The aim was to find the biaxial strain in the (001) plane at which the band gap of C (diamond) reached 3.01 eV, within 0.06 eV. This was answered with PBE calculations in SIESTA 5.4.2. Runs were possible only at the following settings: 0, +1.2, +2.4 and +3.6 %.

The search began at 0 %, which gave 4.23 eV. After the first run at an extreme setting gave a value that was too high, the search was limited to settings on one side. The result for +2.4 % was 3.40 eV.

A linear estimate from the last two runs put the target at about +3.5 %. The run was made at +3.6 %, the nearest available, and gave 3.02 eV. This was close enough to 3.01 eV, and the search was closed after three runs.

The table below records every run in the order in which it was carried out.

```
strain (%)  band gap (eV)
0                    4.23
2.4                  3.40
3.6                  3.02
```